Here are 14 crystals that contain gallium. We want one whose shear modulus comes to 19.7 GPa, within 3.0 GPa. Candidates are calculated one after another with PBE in the unnamed code. Each candidate's mean nearest-neighbour distance is already known from past calculations. The table gathers them in one place.

| candidate | mean nearest-neighbour distance (Å) |
|---|---|
| Y2AlGaN4 (P3m1) | 2.0178 |
| Al2Ga2InP5 (Imm2) | 2.4064 |
| CaAl2Ga2O7 (P-1) | 1.8286 |
| ScGaInN3 (C2/m) | 2.1953 |
| Ga3AsP2 (P3m1) | 2.3989 |
| Ga3In2N5 (R-3m) | 2.1970 |
| MgGa2Sb2 (R-3m) | 2.7104 |
| AlGa2N3 (Imm2) | 1.9242 |
| AlGaIn4N6 (Cm) | 2.0522 |
| GaIn4Bi5 (I-4m2) | 2.9223 |
| AlGa2In3As3P3 (P31c) | 2.5034 |
| Ga2In3P5 (I-4m2) | 2.4762 |
| YGaIn2O6 (R3) | 2.0843 |
| Al3GaIn2N6 (P3m1) | 1.9489 |

Past calculations on crystals that contain gallium point to a trend. A larger mean nearest-neighbour distance mostly comes with a lower shear modulus. This guides the choice of candidates.

1. The first candidate is Ga3In2N5. Its shear modulus comes out at 94.7 GPa.
2. The result is too high. The next pick is MgGa2Sb2, with a larger mean nearest-neighbour distance of 2.7104 Å. It returns 21.2 GPa.

The result falls within the tolerance. This is the crystal the search set out to find.